This search looks for the strain along [010] under uniaxial stress at which the minimum direct gap of Al8Sb4As3P (C2) equals 1.79 eV within 0.01 eV. Each run is an mBJ+SOC calculation in VASP. For the structures, I used the result of a relaxation with r2SCAN done before these runs. In this workflow I am limited to the settings -1.5, -0.75, 0, +0.75 and +1.5 %.

My first run is at 0 % and gives 1.74 eV. That is too low, and one run does not tell me which way to go, so I make a second run at +0.75 %. It gives 1.79 eV. That is within the tolerance, so the search stops here.